## Locating a wanted band gap among crystals that contain aluminium

This section searches 11 crystals that contain aluminium for one whose band gap is 1.17 eV, within 0.10 eV. Each candidate is calculated in turn with LDA in GPAW. The calculations start from structures that had been relaxed beforehand with PBEsol.

The candidates are listed below together with their known mean atomic masses.

| candidate | mean atomic mass (u) |
|---|---|
| AlIn3P4 (P-43m) | 61.92 |
| Ti3Al11W2 (P4mm) | 50.51 |
| LuAlGa2O6 (Cm) | 43.74 |
| Al2In3As5 (Imm2) | 77.30 |
| ScAl4InN6 (Cm) | 29.31 |
| AlIn4As2P3 (Cm) | 72.90 |
| GaAlP2 (P3m1) | 39.66 |
| AlFeRe2 (Pmmm) | 113.81 |
| AlCo4 (R-3m) | 52.54 |
| MnAlCdCu (P4mm) | 64.47 |
| AlGa5As2N4 (P3m1) | 48.46 |

Since earlier results for crystals that contain aluminium show that those with a higher mean atomic mass mostly have a smaller band gap, the mean atomic mass of each candidate offered a guide to where its band gap would lie.

The search starts with ScAl4InN6, which gives a band gap of 2.49 eV. This is too high, so a crystal with a higher mean atomic mass is next: AlIn3P4, whose mean atomic mass is 61.92 u. It gives 1.10 eV. The crystal therefore meets the condition, and no further candidates need to be checked.